# Finding the pressure at which Cs2Se (P6_3/mmc) reaches a wanted lattice parameter a

We look for the pressure at which Cs2Se (P6_3/mmc) has a lattice parameter a of 5.899 Å (to within 0.007 Å), using r2SCAN in VASP. Runs can be performed at 0, 0.5, 1 and 2 GPa, but not at any intermediate setting.

Our first run is at 0 GPa and gives 6.041 Å. The value we have is too high, and pressure usually shortens the lattice parameters. This places the next run at 0.5 GPa, which returns 6.000 Å. The last two runs suggest, on a straight line, a setting of about 1.73 GPa. We use 2 GPa and get 5.895 Å. This is within the tolerance, so the search ends here after three runs.